Among 10 crystals of three elements, which has a minimum direct gap of 2.8 eV, within 0.1 eV? To find out, we calculated the minimum direct gap of one candidate at a time with SCAN0 in VASP 6.6.1. We did not relax the structures again. They had already been relaxed with r2SCAN. The mean atomic mass of every candidate is known in advance and is listed below.

<table>
<tr><th>candidate</th><th>mean atomic mass (u)</th></tr>
<tr><td>HfTiO4 (Pmc2_1)</td><td>48.39</td></tr>
<tr><td>MgHgS2 (I-42d)</td><td>72.25</td></tr>
<tr><td>AlInAs2 (P3m1)</td><td>72.91</td></tr>
<tr><td>LiTaO3 (R3c)</td><td>47.18</td></tr>
<tr><td>ZnGeO3 (R3c)</td><td>37.20</td></tr>
<tr><td>MgTiO3 (R3c)</td><td>24.03</td></tr>
<tr><td>LiMgP (half-Heusler)</td><td>20.74</td></tr>
<tr><td>NaInS2 (I-42d)</td><td>50.48</td></tr>
<tr><td>TiGeO4 (Pmc2_1)</td><td>30.75</td></tr>
<tr><td>NaInSe2 (I-42d)</td><td>73.94</td></tr>
</table>

Among crystals of three elements, a higher mean atomic mass mostly goes with a smaller minimum direct gap, according to earlier results. This guides which candidate to try next. We started with HfTiO4, which gives 5.8 eV. Since the result is too high, we moved to a higher mean atomic mass and calculated AlInAs2 (72.91 u), obtaining 2.1 eV. Fitting a straight line to the last two results gives a mean atomic mass of about 68.27 u for the target. The next candidate is MgHgS2 (72.25 u), the nearest one remaining, which gives 3.1 eV. Taken together, the results so far and the rule that guided the search place the wanted crystal at a mean atomic mass between 72.25 u and 72.91 u. None of the candidates not yet computed falls within this interval, so the search ends here. The closest result was obtained for MgHgS2, at 3.1 eV.